One candidate at a time, SevenNet-0 calculations in SevenNet 0.13.0 give the Young's modulus of 15 crystals of space group I4/mmm until one reaches 91.3 GPa, within 8.0 GPa.

For each candidate, earlier calculations have already given the volume per atom:

\begin{tabular}{lr}
\hline
candidate & volume per atom (Å³) \\
\hline
Ba4CaO5 & 20.68 \\
Y4AlN5 & 13.78 \\
Fe2PdPt & 13.82 \\
Zr4CrC2N3 & 12.04 \\
Ba4CdO5 & 20.59 \\
Mg4CuSe5 & 20.36 \\
SrVBi2 & 29.93 \\
Sr2TiN2F2 & 15.05 \\
CoNi2Ge6 & 15.55 \\
MnAl4Ag & 17.04 \\
ThGeTe & 27.48 \\
Sr4Bi2O & 32.20 \\
Ba4Zr2TiNbO12 & 14.59 \\
Nb4CN2 & 12.46 \\
Ba4Zr2SnPbO12 & 15.46 \\
\hline
\end{tabular}

For crystals of space group I4/mmm, a larger volume per atom has mostly come with a lower Young's modulus in earlier results, and the choice uses this.

First up: Ba4Zr2SnPbO12. Result: 194.1 GPa.

To bring the value down, the next candidate has a larger volume per atom: Ba4CaO5 (20.68 Å³). It returns 77.5 GPa.

Joining the last two results by a straight line points to a volume per atom of roughly 20.06 Å³. Mg4CuSe5 lies nearest with 20.36 Å³ and yields 73.9 GPa.

The result for Mg4CuSe5 moved away from the target, against the rule of thumb. Volume per atom is not all that counts. To bring the value up, the next candidate has a smaller volume per atom: MnAl4Ag (17.04 Å³). It returns 89.9 GPa.

That matches 91.3 GPa within the tolerance, so this is the crystal.